## Finding a wanted formation energy within crystals that contain zinc

This search looked for a formation energy of -0.3908 eV/atom, within 0.0700 eV/atom, among 14 crystals that contain zinc. The formation energy was computed candidate by candidate with SevenNet-l3i5 in SevenNet 0.13.0. Each candidate's volume per atom, as obtained in earlier calculations, is given in the following table.

```
candidate       structure  volume per atom (Å³)
Ba3Mg2ZnB3O9F3         R3                 14.10
ZnCdTeSe              R3m                 29.69
ZnCuF4               Cmmm                 11.89
ZnSnTeSe             P3m1                 32.24
Zn4HgTeSe4           Imm2                 26.15
MgZn3O4              R-3m                 10.05
CaZn3O4              P3m1                 13.67
HfZnIn2O6           P-6m2                 13.19
Zn2Ge2As3P             C2                 22.73
Zn2Ge2AsP3             C2                 21.23
ZnS                   R3m                 20.25
MgZnTe2               R3m                 32.06
ScZnAu6            P4/mmm                 18.00
Zn7HgSe4S4             Pm                 22.77
```

Among crystals that contain zinc, a larger volume per atom had mostly gone with a higher formation energy in earlier results. The search used this as a guide, within crystals that contain zinc only.

First, HfZnIn2O6 was calculated. Its formation energy came out as -1.9251 eV/atom. Too low. A larger volume per atom was sought, and Zn4HgTeSe4, at 26.15 Å³, gave -0.5527 eV/atom. Linear estimate of the volume per atom at the target: about 27.68 Å³. Nearest remaining candidate: ZnCdTeSe (29.69 Å³). Result: -0.5652 eV/atom. ZnCdTeSe did not follow the rule of thumb: its result moved away from the target. Factors besides the volume per atom played a part, and further candidates were calculated. Since the value fell short of the target, MgZnTe2 was chosen for its larger volume per atom of 32.06 Å³. Its result was -0.6702 eV/atom. Against expectation, MgZnTe2 moved the result away from the target, showing that the volume per atom did not account for everything. The search continued. Since the value fell short of the target, ZnSnTeSe was chosen for its larger volume per atom of 32.24 Å³. Its result was -0.3602 eV/atom. This was the crystal sought, and the search for -0.3908 eV/atom ended after five runs.